## Search among crystals that contain barium for a given bulk modulus

Which of 12 crystals that contain barium has a bulk modulus of 111.08 GPa, within 5.00 GPa? Candidates are calculated one at a time with MACE-MPA-0 in MACE. From earlier calculations, the candidates have the following values of mean nearest-neighbour distance:

\begin{tabular}{lrr}
\hline
candidate & structure & mean nearest-neighbour distance (Å) \\
\hline
BaSrZrTiO6 & Pmmm & 2.19 \\
Ba3EuO4 & Pm-3m & 2.75 \\
Ba3Ru2O7 & I4/mmm & 2.23 \\
Ba2ZrSnSe6 & P4/mmm & 2.85 \\
Ba3ZnO & Pm-3m & 2.98 \\
BaSc2ZrS4 & C2/m & 2.62 \\
Ba3GaO5 & I4/mcm & 2.26 \\
BaTaAlPbO6 & F-43m & 2.15 \\
Ba3In2O6 & I4/mmm & 2.29 \\
Ba3P & P6\_3/mcm & 3.14 \\
Ba2LaInCu2O7 & Pmm2 & 2.17 \\
Ba3Al3SiGe2 & R32 & 2.86 \\
\hline
\end{tabular}

Among crystals that contain barium, earlier results show that a larger mean nearest-neighbour distance mostly goes with a lower bulk modulus. This guides the choice of candidates. BaSrZrTiO6 comes first and gives 157.43 GPa. To lower the result, BaSc2ZrS4 is tried, with a larger mean nearest-neighbour distance of 2.62 Å. It gives 58.55 GPa. The linear estimate from the last two results is a mean nearest-neighbour distance of about 2.39 Å. The closest candidate left is Ba3In2O6, at 2.29 Å, which gives 84.16 GPa. To raise the result, Ba3Ru2O7 is tried, with a smaller mean nearest-neighbour distance of 2.23 Å. It gives 111.68 GPa. This crystal is the one sought, and the search ends.